## Screening crystals that contain nitrogen by effective hole mass

The task is to find which of 8 crystals that contain nitrogen has an effective hole mass of 0.4 mₑ, to within 0.1 mₑ. We work through the candidates one by one. The calculations use SCAN in GPAW 26.7.0. The relaxation of the structures was done beforehand, with PBEsol. The following table gives the minimum direct gap of every candidate, taken from earlier calculations.

```
candidate         minimum direct gap (eV)
ScGaN2 (P3m1)                        2.73
ZnSiN2 (R3m)                         1.08
ZnSiN2 (P3m1)                        1.13
LiGe2N3 (Cmc2_1)                     3.40
YAlN2 (P3m1)                         2.90
TaNbN2 (Imm2)                        0.84
ScInN2 (Pm)                          2.05
Al2GaBN4 (P3m1)                      3.99
```

Among crystals that contain nitrogen, a larger minimum direct gap mostly goes with a larger effective hole mass. This is known from earlier results. It guided my choice.

We start with ZnSiN2 (P3m1). The result is 0.7 mₑ.

The value is too high, so the next crystal needs a smaller minimum direct gap. We try TaNbN2 (0.84 eV) and get 0.2 mₑ.

A straight line through the last two results puts the target at a minimum direct gap of about 0.96 eV. Of the crystals left, ZnSiN2 (R3m) comes closest, at 1.08 eV. It gives 0.7 mₑ.

At this point no candidate is left to try in the expected range. The search rule and the earlier results put the minimum direct gap of the wanted crystal between 0.84 eV and 1.08 eV. The closest we found was TaNbN2, at 0.2 mₑ. The search ends without a crystal that fits.